To find which of 8 films with (11-20) faces reaches an ionisation energy of 5.85 eV within 0.06 eV, the candidates are calculated one by one with r2SCAN+D3(BJ)-ATM in the unnamed plane-wave code. Relaxed structures were taken from a prior step with r2SCAN.

Listed in the following table is the band gap of each candidate, as obtained in earlier calculations.

| candidate | crystal structure | film | band gap (eV) |
|---|---|---|---|
| Cd3Hg2Se2S3(11-20) | R3m | 6.4 Å | 1.5 |
| ZnCdSe2(11-20) | P3m1 | 8.2 Å | 2.2 |
| AlGa2AsP2(11-20) | P3m1 | 3.9 Å | 2.2 |
| LiNbO2(11-20) | P6_3/mmc | 4.3 Å | 0.2 |
| TiO2(11-20) | P6_222 | 9.5 Å | 3.4 |
| Zn4SeS3(11-20) | P3m1 | 9.6 Å | 2.9 |
| GaInS3(11-20) | R3c | 9.5 Å | 1.5 |
| AlGa4As5(11-20) | R3m | 8.0 Å | 1.3 |

Within films with (11-20) faces, earlier results show that the ionisation energy is mostly higher where the band gap is larger. This tendency guides the selection. Starting with TiO2(11-20), the calculation gives 7.56 eV. To bring the value down, the next candidate is AlGa2AsP2(11-20), whose band gap is smaller at 2.2 eV. The result is 5.87 eV. With this result inside the tolerance, the search among crystals ends after two runs.